Locating a crystal with a set maximum zone-centre phonon frequency without LO shift among crystals of space group I-42d

Objective: a maximum zone-centre phonon frequency without LO shift of 288 cm⁻¹ ± 10 cm⁻¹ among 13 crystals of space group I-42d. Method: PBEsol in SIESTA, one candidate per run. The volume per atom of each candidate is known from earlier calculations and is listed below.

```
candidate  volume per atom (Å³)
SiPbP2                   22.132
Ga2SiS                   21.738
CdSiP2                   21.148
InCuSe2                  24.913
AlAuS2                   20.674
CdSiAs2                  23.788
LiInTe2                  32.912
AgGaS2                   21.363
MgSnN2                   14.271
LiInS2                   22.710
ScCuS2                   20.452
BeGeP2                   17.367
AlCuTe2                  27.145
```

In earlier results for crystals of space group I-42d, volumes per atom and maximum zone-centre phonon frequencies without LO shift mostly moved in opposite directions: a larger volume per atom, a lower maximum zone-centre phonon frequency without LO shift. This trend guides the selection here.

Run 1: MgSnN2, 625 cm⁻¹. Since the result is above target, InCuSe2 is chosen for its larger volume per atom of 24.913 Å³. It gives 214 cm⁻¹. A straight line through the last two results puts the target at a volume per atom of about 22.997 Å³. Of the remaining candidates, LiInS2 (22.710 Å³) is nearest. It gives 400 cm⁻¹. A straight line through the two latest points meets the target near a volume per atom of 24.037 Å³, so CdSiAs2 (23.788 Å³) is chosen. Result: 391 cm⁻¹. Status after four runs: no crystal found. The results and the search rule place the volume per atom of the wanted crystal between 23.788 Å³ and 24.913 Å³, and no remaining candidate has a volume per atom there. Closest so far: InCuSe2, with 214 cm⁻¹.